This section describes a search for the biaxial strain in the plane normal to [001] that brings the shortest interatomic distance of In2Au (Fm-3m) to 2.836 Å, within 0.002 Å. All runs use PBEsol in the unnamed plane-wave code. Runs can be carried out at -4.62, 0, +0.95, +1.23 and +3.04 % only.

A first calculation is carried out at 0 %. It gives 2.831 Å. With the value too low, the relation that stretching a crystal usually moves its atoms apart determines the side on which to continue. The run at +0.95 % returns 2.839 Å. For the neighbouring settings 0 % and +0.95 %, the calculated values enclose the target of 2.836 Å. Neither is within the tolerance, so the search closes without a result. The closest value, 2.839 Å, belongs to +0.95 %, and a linear estimate places the target near +0.59 %.